### Tuning of the film height of MoO3 (single layer) by biaxial strain in its plane

At which biaxial strain in its plane does the film height of MoO3 (single layer) come to 6.28 Å, within 0.01 Å? This is answered by PBE calculations carried out in SIESTA. Only -1.6, -0.8, 0, +0.8 and +1.6 % are supported as settings for new runs.

At 0 %, a value of 6.40 Å is obtained. Too high. A second run at +0.8 % is needed to establish the direction and gives 6.33 Å. From a straight line through the last two results, the target is expected at about +1.37 %. The run at +1.6 %, the nearest possible, gives 6.28 Å. The target of 6.28 Å is thus met within the tolerance, and the search is concluded after three runs.